# LiC (Immm): matching a target lattice parameter a by adjusting the share of Li replaced by Na

We want to find the share of Li replaced by Na that brings the lattice parameter a of LiC (Immm) to 3.64 Å, give or take 0.03 Å, using PBE in GPAW 26.7.0. Runs can be done at 0, 25, 75 and 100 %, but not at any setting in between or beyond.

At 25 %, the first result is 3.81 Å. That is too high, and one run does not show which way to go, so a second run is made at 100 %. It gives 4.16 Å. Going this way did not help, so we try the other side at 0 % and get 3.63 Å. That falls close enough to 3.64 Å, and the search is done.